### Finding the biaxial strain in the (0001) plane that gives SrCa2As2 (P-3m1) the band gap we want

We run VASP with mBEEF on SrCa2As2 (P-3m1) and change the biaxial strain in the (0001) plane until the band gap lands on 2.002 eV, within 0.010 eV. We can only run calculations at -2.4, -1.2, 0, +1.2 and +2.4 %, so those are the settings we have to work with.

We begin with 0 %, which gives 2.128 eV. We need a lower value but can't tell the direction from one run, so we check −2.4 %. It gives 2.242 eV. If we draw a straight line through the last two points, it reaches the target near +2.7 %. We run the closest available setting, +2.4 %, and get 2.006 eV. Close enough: the result sits within the tolerance, so the search ends here.